The task is to find the pressure at which LaIrGe3 (I4mm) has a mean nearest-neighbour distance of 2.572 Å, within 0.001 Å, using MACE-MPA-0 in MACE. Calculations are available only at the following settings: 0, 2, 4 and 6 GPa.

At 0 GPa, the first run yields 2.601 Å. It is known that pressure usually brings the atoms closer together. As the value is too high, the search moves to 4 GPa and obtains 2.581 Å. A straight line through the two latest runs gives about 5.8 GPa. Rounded to the nearest setting, 6 GPa, the run yields 2.572 Å. This is within the tolerance, which ends the search after three runs.